### Selecting among crystals that contain germanium by transverse speed of sound

There are 14 crystals that contain germanium to choose from. We look for one with a transverse speed of sound of 4.882 km/s, within 0.090 km/s, calculating one candidate at a time with r2SCAN in VASP. The mean atomic mass of every candidate is already known. The table lists it.

\begin{tabular}{lrr}
\hline
candidate & structure & mean atomic mass (u) \\
\hline
Ni2SiGe3 & Pn-3m & 61 \\
CaGe2PbO6 & Fm-3m & 49 \\
FeCo2Ge & Heusler & 62 \\
Ti2SiGeO8 & I-4m2 & 27 \\
Cu2Ge & antifluorite & 67 \\
SiGe & I-4m2 & 50 \\
Si7Ge & P-43m & 34 \\
SiGe & wurtzite & 50 \\
Cd2GeSnAsP3 & P1 & 73 \\
BeGeAs2 & I-42d & 58 \\
Be2SiGeP4 & I-4 & 30 \\
Mg8Si3Ge & Pm-3m & 29 \\
GeSnS2 & P4/mmm & 64 \\
MgGeAs2 & I-42d & 62 \\
\hline
\end{tabular}

Among crystals that contain germanium, a higher mean atomic mass has in earlier results mostly gone together with a lower transverse speed of sound. The search draws on this tendency.

Starting with SiGe (I-4m2), we obtain 4.010 km/s.

Since the value is too low, the next candidate should have a lower mean atomic mass. For Si7Ge (34 u), the result is 4.936 km/s.

This value is close enough to the target of 4.882 km/s. The search among the crystals ends here.